We search 12 crystals of space group P4mm for a Young's modulus of 430.8 GPa, within 10.0 GPa, with one PBEsol calculation in GPAW 26.7.0 per candidate. Earlier calculations give the following values of volume per atom for the candidates.

```
candidate   volume per atom (Å³)
TiCr2WC2                    10.7
NbWSi3Ge                    14.3
TiNbAlW                     16.1
TaWSi2Ge2                   14.7
MoTeO6                      13.5
WMoSi2Ge2                   14.1
CsSrBrCl2                   37.7
K2Mg2SbP                    27.7
TiWGe2                      15.3
MnCr3AlGa                   12.0
KNaAl2Ge2                   23.5
Al4CoRh2Ru                  12.8
```

For crystals of space group P4mm, earlier results indicate that the Young's modulus is mostly lower where the volume per atom is larger. This guides the choice. MoTeO6 comes first and gives 275.4 GPa. Since the result is too low, we turn to a smaller volume per atom and take TiCr2WC2 (10.7 Å³). It gives 429.1 GPa. This crystal matches the target of 430.8 GPa within tolerance and is the one sought, found after two runs.